I looked for the biaxial strain in the (010) plane at which W3MoSe8 (Pmm2) has a band gap of 0.766 eV, allowing 0.005 eV either way, using optB88-vdW in CP2K. All structures had first been relaxed with PBE+D3(BJ), and the calculations were made on those. The calculations can only be carried out at -2, -1, 0, +1 and +2 %, so the answer is limited to these settings.

A first run at -2 % gave a value of 0.864 eV. With the extreme setting of the first run giving too high a result, every remaining candidate lay on a single side of it. Of these, -1 % was tried next, and the calculation returned 0.836 eV. The direction was right, though the step was too small. A run further on, at 0 %, gave 0.809 eV. The last two runs, joined by a straight line, suggest about +1.6 %. At +2 %, the nearest setting available, the result was 0.768 eV. With this result the target is met within the tolerance, after four runs.